**Finding the pressure that gives Zr2TiO6 (P-3m1) a chosen band gap**

We want to find the pressure at which Zr2TiO6 (P-3m1) has a band gap of 1.987 eV, give or take 0.005 eV. To get there we run BLYP calculations in SIESTA 5.4.2. Before any of this, the structures had already been relaxed with PBE. Keep in mind that runs are possible only at 0, 3, 6 and 12 GPa, and at no other setting.

At 0 GPa, our first calculation comes out at 1.941 eV.

Since the first run sat at one end of the range and its value was already too low, there is only one direction left to go. So we move to 3 GPa, which gives 1.965 eV.

From the last two runs, a linear estimate says about 5.8 GPa. We go to 6 GPa, as close as we can get, and the result is 1.989 eV.

That falls within the tolerance, so we are done.

Here are all the runs described above, in the order they were made.

| pressure (GPa) | band gap (eV) |
|---|---|
| 0 | 1.941 |
| 3 | 1.965 |
| 6 | 1.989 |